Finding the biaxial strain in the (001) plane that gives Ge (diamond) the wanted density

The task is to find the biaxial strain in the (001) plane that brings the density of Ge (diamond) to 4.974 g/cm³, within 0.010 g/cm³, using rev-vdW-DF2 in VASP. Before guessing, remember that the setting can only be 0, +1.2, +2.4 and +3.6 %, because those are the runs we are able to do.

At +2.4 %, the first calculation comes out at 4.999 g/cm³.

With the value too high, and given that stretching a crystal usually lowers its density, the next setting to try is +3.6 %. It gives 4.934 g/cm³. That leaves us with no match. The neighbours +2.4 % and +3.6 % straddle 4.974 g/cm³ without either meeting the tolerance. Closest is +2.4 %, with 4.999 g/cm³. If we just draw a straight line between their results, it reaches 4.974 g/cm³ around +2.9 %.